The question is which of 10 crystals that contain chromium has a bulk modulus of 247.6 GPa, to within 7.0 GPa. We answer it with PET-OMat-S calculations in UPET, one candidate at a time. Earlier calculations report the mean nearest-neighbour distance of all candidates, and the table below summarises these values.

| candidate | structure | mean nearest-neighbour distance (Å) |
|---|---|---|
| Ti4Cr2CN | P-3m1 | 2.2577 |
| Ti4CrN3 | P6_3/mmc | 2.1815 |
| HfTaCrN3 | P3m1 | 2.1515 |
| VCrW2N4 | P2/m | 2.1132 |
| Sc6Cr2CN | Fm-3m | 2.4194 |
| MnCrCoRh | P4/nmm | 2.5447 |
| Ti6CrSiC4 | P-6m2 | 2.2145 |
| CrCuAsI | R3m | 2.4499 |
| Cr4GeS8 | F-43m | 2.2415 |
| Cr4GaInC2 | P-6m2 | 2.1743 |

In earlier results for crystals that contain chromium, the bulk modulus is mostly lower where the mean nearest-neighbour distance is larger. This guides which candidate we examine next.

A first calculation for VCrW2N4 gives 332.9 GPa. The value exceeds the target, and we choose Cr4GeS8, whose mean nearest-neighbour distance is larger at 2.2415 Å. It gives 84.7 GPa. The last two results place the target at a mean nearest-neighbour distance of about 2.1573 Å on a straight line. Nearest among the remaining crystals is HfTaCrN3 (2.1515 Å), which gave 263.5 GPa. A linear estimate from the last two points suggests a mean nearest-neighbour distance near 2.1595 Å. The closest remaining candidate is Cr4GaInC2, at 2.1743 Å, giving 139.6 GPa. Search terminated without result. From the results so far and the search rule, the sought crystal should have a mean nearest-neighbour distance between 2.1515 Å and 2.1743 Å. None of the untried candidates falls in this interval. Closest value obtained: 263.5 GPa, for HfTaCrN3.